We determine the biaxial strain in the (0001) plane at which the density of GaBP2 (P3m1) reaches 3.85 g/cm³ within 0.01 g/cm³, using PBE+D3(BJ) calculations in GPAW 26.7.0. Calculations are available only at the following settings: -1.6, -0.8, 0, +0.8 and +1.6 %.

The first setting, +0.8 %, yields 3.69 g/cm³. The current value is too low. Since stretching a crystal usually lowers its density, the next run uses 0 % and gives 3.74 g/cm³. The linear estimate is -1.76 %. The nearest setting, -1.6 %, is calculated next and gives 3.85 g/cm³. As this is within tolerance of the target value, no further runs are needed.